Which biaxial strain in the (001) plane brings the band gap of BaSn2PbO6 (Amm2) to 0.814 eV? We accept results within 0.004 eV. Each run is done with SIESTA 5.4.2 at the PBEsol level. The geometries come from an earlier relaxation with r2SCAN. Only the settings -1, -0.5, 0, +0.5 and +1 % are available for runs.

We start at −0.5 %. The result is 0.830 eV. We are above the target. With one point the direction is unclear, so the next run is at −1 %. It yields 0.813 eV.

This value is close enough to the target of 0.814 eV. The search took two runs. For exactly 0.814 eV, interpolation gives a setting of about −0.971 %.